Which of 14 crystals that contain oxygen has a volume per atom of 13.18 Å³, within 0.20 Å³? The volume per atom is calculated for one candidate at a time, with r2SCAN in VASP 6.6.1. The mean atomic mass of each candidate is already known:

| candidate | structure | mean atomic mass (u) |
|---|---|---|
| Sr2ZrTiO6 | Pmm2 | 41.0 |
| LaAlO3 | Imma | 42.8 |
| Na2PHO4 | P2_1 | 17.7 |
| BaSrZrSnO6 | I-4 | 53.1 |
| BaSrCo2O6 | P4/mmm | 43.9 |
| LuScO3 | R3c | 53.6 |
| CsLuC2O6 | C2/c | 42.8 |
| LuYO3 | R32 | 62.4 |
| NaSrHfNbO6 | F-43m | 47.8 |
| LaYO3 | R-3c | 55.2 |
| Sr2TiSnO6 | P4/mbm | 43.8 |
| Zn3Sn2O5 | Imm2 | 51.4 |
| CdO | wurtzite | 64.2 |
| BaCaZrNbO6 | Amm2 | 45.8 |

We can use a trend here. Earlier results for crystals that contain oxygen show that the volume per atom is mostly larger where the mean atomic mass is higher. This points to the next candidate.

For Zn3Sn2O5, the first candidate, the calculation gives 15.50 Å³.

Too high. We move to a lower mean atomic mass and pick Sr2ZrTiO6 (41.0 u). The result is 13.30 Å³.

The result matches 13.18 Å³ within the tolerance. The search among the crystals stops here.